# Picking one of the crystals of space group P3m1 by its shear modulus

Using PET-OMAD-S in UPET 0.3.1, the shear modulus of 9 crystals of space group P3m1 is calculated one at a time until one comes to 14.95 GPa, within 3.00 GPa. For reference, these are the mean nearest-neighbour distances of the candidates, known from earlier calculations:

| candidate | mean nearest-neighbour distance (Å) |
|---|---|
| AlIn2As3 | 2.5429 |
| Ge9Sn4C3 | 2.2393 |
| HfMoC | 2.1679 |
| Si3Ge | 2.3660 |
| Ga4SbAs3 | 2.4775 |
| Si5Sn | 2.3852 |
| CdHg5Te3S3 | 2.6265 |
| AlGa5N6 | 1.9317 |
| MgCd2Se3 | 2.6029 |

Earlier results for crystals of space group P3m1 show that those with a larger mean nearest-neighbour distance mostly have a lower shear modulus, so I used that to guide the choice.

The first calculation, for Ga4SbAs3, gave 32.89 GPa. The value is too high, so the next choice was CdHg5Te3S3, whose mean nearest-neighbour distance is larger at 2.6265 Å. It came out at 13.32 GPa. Since that is close enough to 14.95 GPa, this crystal is the one the search was meant to find, and the search ends after two runs.